### The mean nearest-neighbour distance of In2O3 (Ia-3) as a function of biaxial strain in the (001) plane

At what biaxial strain in the (001) plane would the mean nearest-neighbour distance of In2O3 (Ia-3) reach 2.1360 Å, within 0.0010 Å? Calculations with PBEsol in VASP 6.6.1 were used to find out. Only a fixed set of settings was available for the simulations: -3, -2, -1 and 0 %.

At 0 %, the starting point, the result was 2.1450 Å. The value so far was too high. Since stretching a crystal usually moves its atoms apart, the next run used -2 %, which gave 2.1284 Å. Fitting a straight line to the last two runs gave an estimate of about -1.1 %. The closest available setting was -1 %, and it yielded 2.1366 Å. That settled it. The result lay within the tolerance, and three runs had been enough.